Which of 12 crystals of space group I4/m has a transverse speed of sound of 3.35 km/s, within 0.09 km/s? The transverse speed of sound is calculated with MACE-MPA-0 in MACE for one candidate at a time. For every candidate the mean atomic mass is already known, as listed below.

| candidate | mean atomic mass (u) |
|---|---|
| Ba2NbSnO6 | 58 |
| Hf5CN4 | 96 |
| ZnCd4O5 | 60 |
| Ag4Mo | 105 |
| Mg4ZnO5 | 24 |
| Ba4SrO5 | 72 |
| NbNi4 | 66 |
| Sr5TeSe4 | 88 |
| Zr5CN4 | 52 |
| Sr2TiMoS6 | 51 |
| Pd4Mo | 104 |
| Ba4PbO5 | 84 |

Since earlier results for crystals of space group I4/m show a higher mean atomic mass mostly going with a lower transverse speed of sound, the candidates are chosen accordingly.

1. To begin with, Zr5CN4 is calculated and yields 4.61 km/s.
2. Next, because the value is too high, comes Ba4PbO5, whose mean atomic mass of 84 u is higher. Its result is 2.28 km/s.
3. Too low a result calls for a lower mean atomic mass, and Ba2NbSnO6, with 58 u, gives 3.30 km/s.

The crystal thus meets the target within the tolerance, and the search ended.